At which strain along [0001] under uniaxial stress does the transverse strain of CrSi2 (P6_422) reach 0.581 %, within 0.050 %? Calculations with rSCAN in GPAW 26.7.0 are used to find it. Calculations are limited to -2.4, -1.2, +1.2 and +2.4 %.

The first run, at +1.2 %, gives -0.266 %.

The result so far is too low, and a crystal that is stretched in one direction usually shrinks across it. This points to -2.4 %. Result: 0.570 %.

This matches the target within tolerance. Two runs in total.